At which biaxial strain in the (100) plane does the density of Sc3Al2N5 (C2/m) reach 4.395 g/cm³, within 0.020 g/cm³? We answer this with r2SCAN calculations in VASP. Calculations are available only at -3, -1.5, 0, +1.5 and +3 %.

The search begins at +3 %, with a result of 4.000 g/cm³. 0 % is chosen next because the value is too low and stretching a crystal usually lowers its density. This run gives 4.190 g/cm³.

Linear estimation from the two latest runs gives about -3.2 %. The nearest available setting is -3 %, which returns 4.383 g/cm³. This value falls inside the tolerance, which concludes the search.